Calculations with MACE-MPA-0 in MACE 0.3.16 were run one candidate at a time to find which of 15 crystals that contain cadmium had a volume per atom of 19.3 Å³, within 0.5 Å³. The known mean atomic mass of each candidate is given below.

| candidate | structure | mean atomic mass (u) |
|---|---|---|
| CdNiO2 | R-3m | 50.78 |
| CdAu | CsCl type | 154.69 |
| CdPb2S3 | P-3m1 | 103.83 |
| CdCuO2 | R3m | 51.99 |
| Cd7Sn | P4/mmm | 113.20 |
| MnCdS2 | R-3m | 57.87 |
| MgCdO2 | R3m | 42.18 |
| La2CdS4 | spinel | 74.07 |
| InCd2O | Cmcm | 88.91 |
| AlCd2Cu5 | I4/mmm | 71.19 |
| Li2Cd2PN | R3m | 47.28 |
| MgZn3Cd2O6 | P3m1 | 45.10 |
| CaZn5CdCo5 | P3m1 | 64.50 |
| MgGa2In2CdO8 | Cm | 45.27 |
| TiCdNiCu | P4mm | 70.63 |

Among crystals that contain cadmium, earlier results indicated that the volume per atom was mostly larger where the mean atomic mass was higher. The search was guided by this.

1. We started with CdNiO2, which gave 11.4 Å³.
2. The value fell short of the target, so the search turned to a crystal with a higher mean atomic mass, CdPb2S3 at 103.83 u. The result was 24.8 Å³.
3. A straight line through the last two results put the target at a mean atomic mass of about 82.06 u. Of the candidates left, InCd2O came nearest, at 88.91 u, and it gave 20.0 Å³.
4. The last two results, joined by a straight line, suggested a mean atomic mass of about 86.73 u. The next run was therefore for La2CdS4, at 74.07 u, and gave 29.3 Å³.
5. La2CdS4 did not follow the rule of thumb, and its result ended further from the target. The mean atomic mass therefore did not fully decide the outcome, and we carried on. With the result too high, we chose CdCuO2, whose mean atomic mass of 51.99 u was lower. Its calculation gave 14.2 Å³.
6. Drawing a straight line through the last two results gave a mean atomic mass of about 59.45 u for the target. We chose MnCdS2, whose mean atomic mass of 57.87 u was nearest among those left, and obtained 19.4 Å³.

This was the crystal in question, found after six runs.